Using GPAW with PBEsol, a series of runs for TiO2 (P4_2/mnm) was made to locate the biaxial strain in the (001) plane that gives a volume per atom of 10.49 Å³ to within 0.02 Å³. Only the settings -1.5, -0.75, 0, +0.75 and +1.5 % were accessible in the calculations.

A value of 10.38 Å³ is obtained in the first run, at 0 %. Because stretching a crystal usually gives it more volume, a result that is too low points to +0.75 % as the next setting. That run gives 10.49 Å³. That is close enough to 10.49 Å³, and the search concludes after two runs.